## Screening crystals of three elements for a target maximum zone-centre phonon frequency without LO shift

The question is which of 9 crystals of three elements reaches a maximum zone-centre phonon frequency without LO shift of 570.7 cm⁻¹, with a tolerance of 20.0 cm⁻¹. Candidates are calculated individually with r2SCAN in VASP.

The mean atomic mass is already known for every candidate and is listed below.

| candidate | structure | mean atomic mass (u) |
|---|---|---|
| Al3As2P | Imm2 | 43.63 |
| CdPbSe2 | R-3m | 119.39 |
| InBP2 | R3m | 46.89 |
| GaIn2N3 | P-3m1 | 56.90 |
| Ga3InSb4 | P-43m | 101.38 |
| CaPd2As2 | I4/mmm | 80.55 |
| ScAlO3 | P6_3/mmc | 23.99 |
| LuInCu2 | Heusler | 104.22 |
| MoPbO3 | cubic perovskite | 70.23 |

The candidates are crystals of three elements. For such crystals of three elements, earlier results link a higher mean atomic mass with a lower maximum zone-centre phonon frequency without LO shift in most cases. The choice relies on this link.

The first candidate is ScAlO3, with a maximum zone-centre phonon frequency without LO shift of 788.5 cm⁻¹. The value exceeds the target, so the search moves to a higher mean atomic mass. InBP2, at 46.89 u, gives 731.1 cm⁻¹. On a linear estimate, the target corresponds to a mean atomic mass of about 110.88 u. Among the candidates not yet tried, LuInCu2 is closest with 104.22 u. Its result is 162.0 cm⁻¹. Fitting a straight line to the last two points gives a target mean atomic mass near 63.05 u. GaIn2N3, with 56.90 u, is the nearest candidate left and gives 585.2 cm⁻¹. With this result the target of 570.7 cm⁻¹ is met, and the search stops after four runs.